This search looks for the strain along [100] under uniaxial stress that brings the minimum direct gap of LaSO (Cmce) to 1.88 eV, to within 0.01 eV, using PBEsol calculations in the unnamed plane-wave code. Only the settings -1.5, -0.75, 0, +0.75 and +1.5 % are supported for runs.

The first run, at 0 %, gives 1.90 eV. Too high, but a single run cannot show which way to move. The second run, at +0.75 %, yields 1.88 eV. This value is close enough to the target, and the search stops here.